## VSe2 (single layer) and the biaxial strain in its plane needed for a target mean nearest-neighbour distance

At which biaxial strain in its plane does the mean nearest-neighbour distance of VSe2 (single layer) reach 2.4725 Å, within 0.0008 Å? Calculations with PBEsol in GPAW answer this. Each candidate setting must come from this list: 0, +0.8, +1.6 and +2.4 %.

The search opens at 0 % with a result of 2.4622 Å. The value so far is too low. Since stretching a crystal usually moves its atoms apart, the next run moves to +1.6 %, which gives 2.4730 Å. That meets the target of 2.4725 Å within the tolerance, so no further runs are needed. Interpolating between the runs, exactly 2.4725 Å would fall at about +1.526 %.